This search targets a density of 2.786 g/cm³ (within 0.005 g/cm³) for GaB7N8 (Imm2) by varying the pressure. All runs use r2SCAN+D3(BJ) in VASP. The settings available to me were 0, 0.5, 1 and 1.5 GPa, and I have no results in between.

I begin at 0 GPa, where I find 2.745 g/cm³. At this point my result was too low. It is known that pressure raises the density, so the next setting I chose was 0.5 GPa, and it yielded 2.784 g/cm³. This matches the target of 2.786 g/cm³ within the tolerance, so I stopped the search after two runs.